Search over biaxial strain in the (10-10) plane for a target mean nearest-neighbour distance of Ti2AlC (P6_3/mmc)

The task is to find the biaxial strain in the (10-10) plane at which the mean nearest-neighbour distance of Ti2AlC (P6_3/mmc) reaches 2.303 Å, within 0.001 Å. This is determined by calculations with HSE03 in the unnamed plane-wave code. Calculations are available only at the following settings: 0, +1.5, +3 and +4.5 %.

At 0 %, the calculated value is 2.290 Å.

The last value is too low. Because stretching a crystal usually moves its atoms apart, the search moves to +3 %. The result there is 2.303 Å.

The result is within the tolerance, so no further runs are needed. Total: two runs.